The minimum direct gap of Si2GeSnO8 (P2/m) as a function of biaxial strain in the (001) plane

At which biaxial strain in the (001) plane does Si2GeSnO8 (P2/m) reach a minimum direct gap of 1.829 eV, within 0.040 eV? We answer this with PBE calculations in VASP. We can run at -2.4, -1.2, 0, +1.2 and +2.4 % only.

At +1.2 %, the first result is 1.971 eV. Too high so far. To find the right direction, a second run at +2.4 % is made, giving 1.817 eV. That is close enough to the target of 1.829 eV, and the search stops here.